## Matching a specified elastic constant C33 among crystals of three elements

Target: elastic constant C33 of 80.2 GPa, tolerance 10.0 GPa. Candidates: 17 crystals of three elements. Method: r2SCAN+D4. Program: the unnamed code. Calculations are made one candidate at a time.

Earlier calculations give the following values of volume per atom for the candidates.

```
candidate  structure  volume per atom (Å³)
Ag3SI             R3                23.146
CsSe2O6        Fd-3m                12.984
Ga2TeSe        P-6m2                27.655
MgHg3S4         P3m1                24.920
H4NF          P6_3mc                10.060
CaMg2Sb2       P-3m1                28.117
LuGaO3           R-3                11.431
BiSbSe3          R3m                28.300
In2SeS         P-6m2                28.297
GaAlAs2          R3m                22.575
Bi2Te2Se        R-3m                33.296
NaInS2          R-3m                20.713
CsS2O6          R-3m                11.005
CuInS2      P6_3/mmc                22.486
GaAlSb2          R3m                28.827
K3SI              R3                42.586
In2SeS         P-3m1                28.265
```

In earlier results for crystals of three elements, crystals with a larger volume per atom mostly had a lower elastic constant C33, and this is used to direct the search.

Starting with In2SeS (P-6m2), the calculation yields an elastic constant C33 of 30.5 GPa. Since the value falls short of the target, the search moves to a smaller volume per atom. Ag3SI, at 23.146 Å³, gives 64.8 GPa. A straight line through the last two results puts the target at a volume per atom of about 20.833 Å³. Of the remaining candidates, NaInS2 (20.713 Å³) comes nearest. It gives 81.4 GPa. The result agrees with the target of 80.2 GPa within the tolerance. This crystal is therefore the one sought, found after three runs.